### Finding the number of layers that gives MoSe2 (P6_3/mmc) a chosen electron affinity

For MoSe2 (P6_3/mmc), the electron affinity should reach 3.736 eV, within 0.020 eV. The task is to find the number of layers at which this happens. Each run is a PBE+D3(BJ) calculation in GPAW 26.7.0. We were limited to runs at 1, 2, 3 and 4 layers.

The search begins at 3 layers. Here the result is 4.051 eV. The first result is too high. It is not yet clear which way to go. To find out, a run at 2 layers follows. It gives 3.959 eV.

The last step went the right way but not far enough. The next run is therefore at 1 layer, further on. It gives 3.743 eV. This value is close enough to 3.736 eV. No further runs are needed.